# Which of the crystals of space group Pm has the median optical transition energy I was after

I wanted to find, among 8 crystals of space group Pm, one with a median optical transition energy of 8.3 eV give or take 0.1 eV. Each candidate was calculated in turn with PBEsol in VASP.

From earlier calculations I already had the band gap of each candidate:

\begin{tabular}{lr}
\hline
candidate & band gap (eV) \\
\hline
Si3Sn3N8 & 1.417 \\
ZnGa2In2CdO8 & 0.859 \\
AlGa4In3N8 & 0.756 \\
Ge4Te3Se & 0.258 \\
MgZnGa2In2O8 & 1.529 \\
Mg3ZnSe2S2 & 2.204 \\
Si5SnN8 & 2.954 \\
LaLu4Y3O12 & 4.322 \\
\hline
\end{tabular}

For crystals of space group Pm, earlier results show that those with a larger band gap mostly have a higher median optical transition energy, so I used that to guide the choice. The first run, on Ge4Te3Se, gives 1.4 eV. To bring the value up, LaLu4Y3O12 is chosen for its larger band gap (4.322 eV). Result: 8.3 eV. So this crystal is the answer, after two runs.